Looking among crystals that contain silver for one with a given Young's modulus

The question is which of 12 crystals that contain silver has a Young's modulus of 44.63 GPa, within 3.00 GPa. The Young's modulus is calculated for one candidate at a time with PET-OMat-S in UPET. From earlier calculations, the formation energy of each candidate is already known:

```
candidate       structure  formation energy (eV/atom)
Ni3Ag2Sn2            C2/m                      0.0387
AgPd3Sn               R3m                      0.0013
LiAgCl2              P3m1                     -1.2800
Ni2CuAg3Sn2            Pm                      0.0270
NiAgRu2            P4/mmm                      0.5174
Co3Ag            P6_3/mmc                      0.2977
Ag2As2Se3S3            Cm                      0.0116
GaCu2AgSe4          I-42m                     -0.2759
CuAgPt       half-Heusler                      0.2418
CuAgHgSiTe4           I-4                     -0.1158
Ca2GaAgSe4          I-42m                     -1.0822
AlCoAgIr            F-43m                     -0.0032
```

Earlier results for crystals that contain silver show that those with a higher formation energy mostly have a higher Young's modulus, which helps guide the choice of the next candidate.

1. The first candidate is Co3Ag, and its Young's modulus comes out at 99.66 GPa.
2. As the result lies above the target, the search continues with GaCu2AgSe4, where the formation energy is lower at -0.2759 eV/atom, and obtains 35.86 GPa.
3. A straight line through the last two results puts the target at a formation energy of about -0.1971 eV/atom. Of the remaining candidates, CuAgHgSiTe4 comes closest at -0.1158 eV/atom, and it gives 43.44 GPa.

Since this meets the target value 44.63 GPa, the search is finished.